The maximum zone-centre phonon frequency without LO shift of AlNi (CsCl type) should come to 302.1 cm⁻¹, within 0.6 cm⁻¹. The biaxial strain in the (001) plane that achieves this is sought with PBEsol in GPAW. Runs are possible only at -1.5, -0.75, 0, +0.75 and +1.5 %.

At 0 %, the first result is 303.7 cm⁻¹. That is too high. One run cannot show which way to go, so a second one follows at +1.5 %. It gives 298.3 cm⁻¹. From the last two runs, a linear estimate gives roughly +0.44 %. +0.75 % is the nearest setting on offer, and it yields 302.0 cm⁻¹. Here the search ends, since the result is within the tolerance.